Our goal was a volume per atom of 20.49 Å³, within 0.06 Å³, for Al3Ga2P5 (I-4m2). The question was which pressure gave this, and we found out by calculation with GFN1-xTB in tblite. We could only run calculations at 0, 1.5, 3, 4.5 and 6 GPa, so we limited the search to these settings.

As a starting point we chose 0 GPa. The result was 21.83 Å³. At this point the value was too high. We knew that pressure lowers the volume per atom, so we chose 3 GPa as the next setting, on the side that this pointed to. It gave 20.97 Å³. The last two runs defined a straight line, which met the target at about 4.7 GPa. We chose 4.5 GPa as the nearest setting, and it gave 20.61 Å³. We had moved the right way but not far enough. The next run, further on at 6 GPa, gave 20.29 Å³. No available setting gave a value within the tolerance. The target of 20.49 Å³ was between the results for 4.5 GPa and 6 GPa, and since these two were neighbours, there was nothing left to test between them. We recorded 4.5 GPa as the closest, with 20.61 Å³, and noted that a straight line between the two results crossed the target at about 5.1 GPa.

The following table summarizes each run described above, from the first to the last.

\begin{tabular}{lr}
\hline
pressure (GPa) & volume per atom (Å³) \\
\hline
0 & 21.83 \\
3 & 20.97 \\
4.5 & 20.61 \\
6 & 20.29 \\
\hline
\end{tabular}